Target: a volume per atom of 30.98 Å³ for Sn3Te2Se (C2/m), within 0.02 Å³. The strain along [010] under uniaxial stress is varied, and each run is calculated with PBEsol in CP2K. Runs can be made at -1.6, -0.8, 0, +0.8 and +1.6 % and at no other settings.

The first run, at 0 %, gives 30.79 Å³. The value so far is too low. Since stretching a crystal usually gives it more volume, the next setting is +0.8 %, which gives 30.88 Å³. A straight line through the two latest results meets the target near +1.69 %, so +1.6 % is run next. It gives 30.97 Å³. The result meets the target of 30.98 Å³ within tolerance, so the search stops here, after three runs.

The runs described above are collected below in the order performed.

```
strain (%)  volume per atom (Å³)
0                          30.79
0.8                        30.88
1.6                        30.97
```